We want the biaxial strain in the (001) plane that brings the minimum direct gap of Ga2AsP (P-4m2) to 0.40 eV, with a tolerance of 0.02 eV. To find it, we run calculations with PBE in VASP 6.6.1 at several settings. The available settings are limited to 0, +1, +2 and +3 %.

Our first try is at +1 %, and it comes out at 0.69 eV.

Too high so far. To see which way the value moves, we make a second run at +3 %, which gives 0.39 eV.

The result falls within the tolerance, so the search is finished after two runs.

An interpolation between the runs shows that exactly 0.40 eV would come at about +2.93 %.